## Finding a crystal with a set maximum zone-centre phonon frequency without LO shift among crystals of space group C222

The question was which of 9 crystals of space group C222 has a maximum zone-centre phonon frequency without LO shift of 1038 cm⁻¹, within 2 cm⁻¹. We calculated the maximum zone-centre phonon frequency without LO shift for one candidate at a time with rigid-ion Morse in LAMMPS. Each candidate's mean atomic mass was available before the search:

```
candidate  mean atomic mass (u)
TiSi2O6                      22
Ge2SnO6                      40
Si2GeO6                      25
Zr2GeO6                      39
Si2SnO6                      30
Ti2SnO6                      34
Ti2GeO6                      29
ZrGe2O6                      37
TiGe2O6                      32
```

For crystals of space group C222, earlier results indicated that the maximum zone-centre phonon frequency without LO shift is mostly lower where the mean atomic mass is higher. The choice was guided by this.

We started with Zr2GeO6, which gave 1044 cm⁻¹.

Since the result was too high, we chose Ge2SnO6, with a higher mean atomic mass (40 u). Its result was 1037 cm⁻¹.

The result was within the tolerance, and the search ended with this crystal.